We want the lattice parameter c of CoNiIrSi6 (I4mm) to be 16.66 Å, give or take 0.02 Å. The setting we change is the pressure. Each run is a PBE calculation in SIESTA 5.4.2. Only a fixed set of settings can be run: 0, 3, 6 and 12 GPa.

At 0 GPa, the first run gives 16.84 Å. The last value was too high. Since pressure usually shortens the lattice parameters, the right move is toward 6 GPa. The result there is 16.72 Å. That step went the right way, but not far enough. The next run is at 12 GPa, further on. It gives 16.62 Å. So no setting hits the target. The target, 16.66 Å, falls between the results for 6 GPa and 12 GPa, two neighbouring settings, but both miss by more than the tolerance. The best we have is 12 GPa, which gives 16.62 Å. A straight line between the two results would reach the target near 9.6 GPa.